This search goes through 11 crystals of space group I4mm to find one with a transverse speed of sound of 4.22 km/s, within 0.10 km/s. The transverse speed of sound is calculated for one candidate at a time, using PET-OMAD-S in UPET 0.3.1.

Earlier calculations give the mean nearest-neighbour distance for each candidate:

| candidate | mean nearest-neighbour distance (Å) |
|---|---|
| LaGa3Pt | 2.6102 |
| Zr3HfSi4Se2S2 | 2.6248 |
| Ti2VCN2 | 2.0515 |
| TaNbVC3 | 2.1166 |
| VSiGe | 2.5663 |
| Zr2NbCN2 | 2.2262 |
| SrMg2InSn | 2.9944 |
| Pd2Pt2SiGe3 | 2.4974 |
| KNa3Mg4Sb4 | 3.0171 |
| AlIn6As2P5 | 2.6115 |
| YScInN3 | 2.2571 |

In earlier results for crystals of space group I4mm, the crystals with a lower transverse speed of sound were mostly the ones with a larger mean nearest-neighbour distance, so we use the mean nearest-neighbour distance to guide the search.

1. The first candidate is AlIn6As2P5, and its transverse speed of sound comes out as 2.20 km/s.
2. That is too low, so we pick a crystal with a smaller mean nearest-neighbour distance next: TaNbVC3, whose mean nearest-neighbour distance is 2.1166 Å. It gives 4.13 km/s.

This is close enough to the target of 4.22 km/s, so the search ends with this crystal after two runs.